Among 9 crystals with the zinc-blende structure, one is wanted with a Young's modulus of 106 GPa, give or take 6 GPa. The Young's modulus comes from LDA calculations in Quantum ESPRESSO, run for one candidate at a time.

Earlier calculations already give the mean nearest-neighbour distance for every candidate, as listed here.

| candidate | mean nearest-neighbour distance (Å) |
|---|---|
| GaSb | 2.6166 |
| GaP | 2.3325 |
| AlP | 2.3523 |
| TiN | 1.9553 |
| AlN | 1.8829 |
| AlSb | 2.6441 |
| ZnTe | 2.5973 |
| AlAs | 2.4404 |
| GaAs | 2.4282 |

For crystals with the zinc-blende structure, earlier results point to a simple pattern: the mean nearest-neighbour distance and the Young's modulus tend to move in opposite directions. A larger mean nearest-neighbour distance mostly means a lower Young's modulus, and the choice follows from that.

1. Starting with AlN, the calculation gives 311 GPa.
2. Too high. Moving to a larger mean nearest-neighbour distance, the next choice is ZnTe (2.5973 Å), which yields 68 GPa.
3. Drawing a straight line through the two latest results, the target should lie near a mean nearest-neighbour distance of 2.4856 Å. The closest remaining candidate is AlAs (2.4404 Å), which yields 105 GPa.

That matches 106 GPa within the tolerance, so this crystal is the one sought, found after three runs.